### Selecting among crystals that contain selenium by their densities

Using VASP at the PBE level, I search 11 crystals that contain selenium for a density of 5.0 g/cm³, with a tolerance of 0.1 g/cm³, calculating one candidate at a time.

Each candidate's mean atomic mass is known in advance, as listed in the following table.

| candidate | structure | mean atomic mass (u) |
|---|---|---|
| Zn2BeSeS2 | P3m1 | 47 |
| Pd2Te2SeS | Pm | 97 |
| TlBiTeSe | C2/m | 155 |
| ScGaSb2Te5Se | Pm | 108 |
| Hg5PbSe6 | P3m1 | 140 |
| ZrHfSe4 | R-3m | 98 |
| In2HgSe4 | I-4 | 107 |
| Ti2NbVSe8 | Pmmm | 73 |
| Zn5CdSeS5 | P3m1 | 57 |
| Ge2BiSb3Se8 | C222 | 97 |
| NbCu3Se3S | R3m | 69 |

Since earlier results for crystals that contain selenium mostly pair a higher mean atomic mass with a higher density, I use the mean atomic mass to pick which candidate to try. A first calculation for ZrHfSe4 yields 7.3 g/cm³. The value lies above the target, so I select Zn5CdSeS5, with a lower mean atomic mass of 57 u. I find 4.3 g/cm³. A straight line through the last two results puts the target at a mean atomic mass of about 67 u. Of the remaining candidates, NbCu3Se3S (69 u) comes closest and gives 5.0 g/cm³. This crystal matches the target of 5.0 g/cm³ within the tolerance, so it is the one I was looking for. The search took three runs.